The question here was which of the 15 crystals that contain cadmium reaches a shear modulus of 57 GPa to within 2 GPa. I used SevenNet-l3i5 in SevenNet and calculated the candidates one after the other. The following table shows the formation energy of the candidates, as known from earlier calculations.

| candidate | structure | formation energy (eV/atom) |
|---|---|---|
| YCd4BiO4 | P4/mmm | -1.220 |
| ZnCdRh4O8 | F-43m | -0.846 |
| TiCdCu2Se4 | I-42m | -0.563 |
| MgGa4CdO8 | F-43m | -1.869 |
| Cd4SiSnO8 | F-43m | -1.451 |
| Cd4SiGeO8 | P3m1 | -1.539 |
| AlGa2Cd3Bi3Te3 | Cm | -0.207 |
| Mg2Zn3CdO6 | R3 | -1.756 |
| In2CdTe2Se2 | C2 | -0.487 |
| AlInCdO4 | Imma | -1.917 |
| Al2GaCd3Bi3Te3 | Cm | -0.205 |
| MgCdS2O8 | Amm2 | -1.613 |
| Zn2Cd2SeS3 | P3m1 | -0.667 |
| MgCdPb2N4 | I-4 | 0.370 |
| Ga2CdO4 | Cc | -1.556 |

Among crystals that contain cadmium, a higher formation energy mostly goes with a lower shear modulus, according to earlier results. This helped me decide which candidate to try.

1. The first candidate I calculated was Ga2CdO4, and its shear modulus came out as 21 GPa.
2. To bring the result up, I went to MgGa4CdO8, which has a lower formation energy (-1.869 eV/atom). Its result was 58 GPa.

So this is the crystal I was searching for, and I stopped at this point.